Reaching a set band gap in HfSiC2 (P3m1) by varying the strain along [0001] under uniaxial stress

I looked for the strain along [0001] under uniaxial stress at which the band gap of HfSiC2 (P3m1) hits 1.30 eV (tolerance 0.02 eV), using PBEsol in Quantum ESPRESSO. Runs are only available at -2, -1, 0, +1 and +2 %.

First run at 0 %, result 1.19 eV. That falls short, and the direction isn't clear from one run. At −2 % I get 1.41 eV.

Drawing a straight line through the last two results gives about −1.0 %. At −1 %, the closest setting, the result is 1.30 eV. This hits the target: 1.30 eV at −1 %, after three runs in total.